Target: a density of 5.4 g/cm³ for Al4GaSb5 (Imm2), within 0.1 g/cm³. Setting varied: share of Al replaced by In. Each run is calculated with PBEsol in VASP. Calculations can be performed at 0, 25, 50, 75 and 100 % only.

At 25 %, the first run yields 4.8 g/cm³. Too low, but a single run cannot show which way to move. The second run, at 50 %, yields 5.1 g/cm³.

The linear estimate from the last two runs is about 75 %. The run at 75 %, the closest available setting, gives 5.4 g/cm³. The search ends at 75 %, where the result of 5.4 g/cm³ is within the tolerance.